The question here is at which biaxial strain in the (10-10) plane the mean nearest-neighbour distance of HfSiO4 (P-6m2) reaches 1.7130 Å, within 0.0007 Å. We answer it with SevenNet-0 calculations in SevenNet. We were able to run the calculations at -2, -1, 0, +1 and +2 %, and at no other settings.

We begin at +1 %, which yields 1.7100 Å.

Because stretching a crystal usually moves its atoms apart, a result that is too low tells us which side of the range to try next. We therefore choose +2 % and obtain 1.7134 Å. This is within the tolerance of the target, so the search ends here.